From a set of 8 crystals that contain titanium, a crystal with a maximum zone-centre phonon frequency without LO shift of 303 cm⁻¹ is sought, with a tolerance of 20 cm⁻¹. The maximum zone-centre phonon frequency without LO shift is computed for one candidate at a time using MACE-MPA-0 in MACE.

For all candidates, the mean nearest-neighbour distance has already been calculated. The values are collected below.

```json
[
  {"candidate": "TiNiS2", "structure": "Imm2", "mean nearest-neighbour distance (Å)": 2.307},
  {"candidate": "TiSnS4", "structure": "Imma", "mean nearest-neighbour distance (Å)": 2.479},
  {"candidate": "TiIr2RuO8", "structure": "Pmmm", "mean nearest-neighbour distance (Å)": 1.986},
  {"candidate": "Hf2TiVO8", "structure": "Cmm2", "mean nearest-neighbour distance (Å)": 1.980},
  {"candidate": "TiPbSe3", "structure": "Amm2", "mean nearest-neighbour distance (Å)": 2.510},
  {"candidate": "TiTaAl9W", "structure": "Fmm2", "mean nearest-neighbour distance (Å)": 2.644},
  {"candidate": "TiPdSi", "structure": "P-62m", "mean nearest-neighbour distance (Å)": 2.524},
  {"candidate": "Mg2TiSnO6", "structure": "Pmm2", "mean nearest-neighbour distance (Å)": 1.940}
]
```

For crystals that contain titanium, previous results indicate that the maximum zone-centre phonon frequency without LO shift is mostly lower where the mean nearest-neighbour distance is larger. The next candidate is chosen on this basis.

1. TiPbSe3 is taken as the first candidate. The calculated maximum zone-centre phonon frequency without LO shift is 236 cm⁻¹.
2. Since the result falls short of the target, the next candidate should have a smaller mean nearest-neighbour distance. TiSnS4, at 2.479 Å, is selected and yields 322 cm⁻¹.

With this result the search is complete after two runs. The crystal matches 303 cm⁻¹ within the tolerance.